# Bulk modulus of AgBr (rock salt) as a function of share of Ag replaced by Li

The aim is to find the share of Ag replaced by Li at which AgBr (rock salt) has a bulk modulus of 52.60 GPa to within 1.00 GPa. Each run is a PBEsol calculation in Quantum ESPRESSO. Only 0, 25, 75 and 100 % can be used as settings for the runs.

The first run, at 100 %, gives 28.90 GPa.

At the end of the range, the first run fell short of the target. That leaves the settings on one side only. With 75 %, the result is 35.31 GPa.

By a linear estimate, the target lies at about 8 %. The next run uses 0 %, the nearest available, and gives 52.78 GPa.

With the result this close to 52.60 GPa, within the tolerance, no further runs are needed. The search took three runs.